GaP (zinc blende): finding the share of P replaced by Sb that gives a chosen maximum zone-centre vibration frequency

The task is to find the share of P replaced by Sb that gives GaP (zinc blende) a maximum zone-centre vibration frequency of 288 cm⁻¹, to within 7 cm⁻¹. The maximum zone-centre vibration frequency is calculated with PBEsol in the unnamed plane-wave code. Calculations can be run only at the settings 0, 12.5, 50, 87.5 and 100 %.

The search starts at 12.5 %, where the value is 356 cm⁻¹. The value exceeds the target. To learn the direction, we try 50 %, which gives 322 cm⁻¹.

By a linear estimate, the target lies at about 88 %. The closest setting we can use is 87.5 %, which gives 291 cm⁻¹. This meets the target of 288 cm⁻¹ within the tolerance. The search stops after three runs.